To establish the biaxial strain in the (11-20) plane that gives AlGa2P2N (P3m1) a mean nearest-neighbour distance of 2.1258 Å, within 0.0009 Å, a series of MACE-MPA-0+D3(BJ) calculations is run in MACE. Calculations are available only at -1.5, -1, -0.5 and 0 %.

At 0 %, the starting point, the calculation gives 2.1391 Å. Because stretching a crystal usually moves its atoms apart, a value that is too high points to -1 % as the next setting. This run gives 2.1264 Å. This is within the tolerance of the target, and the search ends here.